Goal: a formation energy of -0.0785 eV/atom for CdRh2Pb3 (Fmm2), within 0.0040 eV/atom, set by share of Pb replaced by Ge. All runs are PBE calculations in SIESTA 5.4.2. Only the following settings are available for runs: 0, 33.3, 66.7 and 100 %.

At 0 %, the result is -0.0703 eV/atom. The first run already used a setting at the end of the range, and its value came out too high. That leaves only the settings on one side of it, so the next run uses 33.3 %. It gives -0.0799 eV/atom. The target is met within the tolerance, which ends the search.